## A prescribed band gap for HfSe2 (CdI2 type) and the number of layers required to reach it

It is asked at which number of layers the band gap of HfSe2 (CdI2 type) reaches 0.51 eV, within 0.01 eV. The question is answered by calculations with PBE+D3(BJ) in VASP. The settings open to calculation are restricted to 1, 2, 3 and 4 layers.

A value of 0.42 eV results from the first run, at 2 layers.

This falls short of the target, but one run alone does not reveal how the value responds to the setting. A second run at 4 layers gives 0.35 eV.

This step proved to be in the wrong direction. The next calculation, on the opposite side at 1 layer, gives 0.52 eV.

With this result the target of 0.51 eV is reached within the tolerance, and the search is ended.